# The biaxial strain in the (001) plane that brings Ga5SbAs2P2 (I-4m2) to a chosen density

The density of Ga5SbAs2P2 (I-4m2) should come to 4.87 g/cm³, within 0.01 g/cm³. The question is which biaxial strain in the (001) plane achieves this, and PBEsol calculations in VASP settle it. The calculations could be run only at 0, +1.2, +2.4 and +3.6 %.

The first run, at 0 %, gives 5.00 g/cm³. So far the value is too high. Physics tells us that stretching a crystal usually lowers its density. That points the search toward +1.2 %. The run there gives 4.93 g/cm³.

The last two runs define a straight line. It hits the target at roughly +2.2 %. At +2.4 %, the nearest setting, the value is 4.87 g/cm³. It lies within the tolerance of the target. No further run is needed.

All of the calculations described so far appear below. They are listed in the order they were run.

| strain (%) | density (g/cm³) |
|---|---|
| 0 | 5.00 |
| 1.2 | 4.93 |
| 2.4 | 4.87 |